Among 11 crystals that contain boron, which one has a maximum zone-centre phonon frequency without LO shift of 543.23 cm⁻¹, to within 20.00 cm⁻¹? Each candidate is calculated in turn with PET-OMat-S, using UPET.

Earlier calculations give the mean nearest-neighbour distance of each candidate, as listed in the table below.

| candidate | structure | mean nearest-neighbour distance (Å) |
|---|---|---|
| AlAuIr3B7 | Pm | 1.9997 |
| InB2PN2 | P3m1 | 1.6729 |
| GaB5As3P3 | P3m1 | 2.0544 |
| BaB2C6 | Amm2 | 1.6305 |
| In3Pt3BC | Amm2 | 2.3609 |
| BN | wurtzite | 1.5661 |
| LiPt3B | P6/mmm | 2.2685 |
| CrMoB8 | C2/m | 1.8371 |
| Ga4B3Sb7 | R3m | 2.4462 |
| CoNi2B3 | Amm2 | 1.9459 |
| AlBSbAs | R3m | 2.2472 |

Previous work on crystals that contain boron shows that a larger mean nearest-neighbour distance mostly comes with a lower maximum zone-centre phonon frequency without LO shift, which gives us a sensible order in which to try the candidates. The first candidate is AlAuIr3B7, whose maximum zone-centre phonon frequency without LO shift comes out at 724.77 cm⁻¹. The result is above the target, so we move to a crystal with a larger mean nearest-neighbour distance. We choose AlBSbAs (2.2472 Å), which gives 583.31 cm⁻¹. The last two results, joined by a straight line, point to a mean nearest-neighbour distance near 2.3173 Å. We therefore try In3Pt3BC (2.3609 Å), the nearest remaining candidate, and obtain 672.64 cm⁻¹. Contrary to the rule of thumb, In3Pt3BC takes us further from the target. Clearly the mean nearest-neighbour distance does not decide everything, but we carry on. Since the value is too high, we try Ga4B3Sb7, whose mean nearest-neighbour distance is larger at 2.4462 Å. The result is 553.34 cm⁻¹. This is the crystal we were looking for, so the search stops here.